At what pressure is the mean nearest-neighbour distance of La2ScAlO6 (P4/mmm) 2.0864 Å, to within 0.0008 Å? We find out with PBE calculations in CP2K. Runs are possible only at 0, 1.5, 3 and 4.5 GPa.

We start at 0 GPa and get 2.0914 Å. Because pressure usually brings the atoms closer together, a value that is too high calls for a step toward 3 GPa. That run yields 2.0804 Å.

The linear estimate from the last two runs is about 1.4 GPa. We run at 1.5 GPa, the closest available setting, and get 2.0859 Å. At 1.5 GPa, with 2.0859 Å, the target of 2.0864 Å is met. The search takes three runs.